Finding a target surface energy among films with (110) faces that contain antimony

The task is to find a crystal with a surface energy of 1.23 J/m², within 0.03 J/m². There are 8 films with (110) faces that contain antimony to choose from. We calculate them one by one with LDA in VASP.

Below is the mean nearest-neighbour distance of each candidate, as found in earlier calculations.

```
candidate      crystal structure    film  mean nearest-neighbour distance (Å)
Sb4Te5Se(110)               C2/m  14.2 Å                                2.852
ZnSnSb2(110)               I-42d   8.8 Å                                2.642
InSb(110)            zinc blende   6.9 Å                                2.798
CoOsSb4(110)                P2/m   5.6 Å                                2.480
IrSbS(110)                Pmn2_1  12.1 Å                                2.397
GaSb(110)            zinc blende  10.7 Å                                2.612
RhSb3(110)                  Im-3  16.3 Å                                2.563
MnNi2Sb(110)             Heusler   8.3 Å                                2.461
```

Earlier results for films with (110) faces that contain antimony show a pattern. Those with a larger mean nearest-neighbour distance mostly have a lower surface energy. We use this to choose the next candidate. Our first choice is ZnSnSb2(110). The calculated surface energy is 0.63 J/m². This lies below the target. So we move to a smaller mean nearest-neighbour distance. IrSbS(110) has 2.397 Å and gives 1.21 J/m². This is the crystal we want. It took two runs to find it.